This search asks at which pressure the band gap of NaF (rock salt) reaches 6.325 eV, within 0.020 eV. PBEsol calculations in VASP 6.6.1 answer it. A run is possible at 0, 1.5, 3 and 4.5 GPa, and at no setting in between or beyond.

The first run, at 0 GPa, gives 6.181 eV.

The search opens at the extreme setting, and the result falls short of the target. Settings on one side are all that is left, and the next run, at 1.5 GPa, yields 6.330 eV.

That matches the target of 6.325 eV within the tolerance, and the search ends after two runs.

Interpolated between the runs, exactly 6.325 eV corresponds to about 1.45 GPa.